Matching a target mean nearest-neighbour distance in SiC (P3m1) by varying the strain along [0001] under uniaxial stress

The target is a mean nearest-neighbour distance of 1.8730 Å for SiC (P3m1), to within 0.0008 Å. Runs with Tersoff in LAMMPS at different values of the strain along [0001] under uniaxial stress are used to locate it. We were able to run the calculations at 0, +1.5, +3 and +4.5 %, and at no other settings.

A first calculation at 0 % gives a value of 1.8711 Å.

With the value too low, the choice of the next setting follows from the fact that stretching a crystal usually moves its atoms apart. Accordingly, +3 % is tried next, and it yields 1.8792 Å.

The target lies between the results at 0 % and +3 %, so the next run is at +1.5 %, between them. It gives 1.8751 Å.

Between 0 % and +1.5 % the result passes the target of 1.8730 Å, but neither of these neighbouring settings lands within the tolerance. The best available result is 1.8711 Å, from 0 %. Linear interpolation places the target at roughly +0.7 %.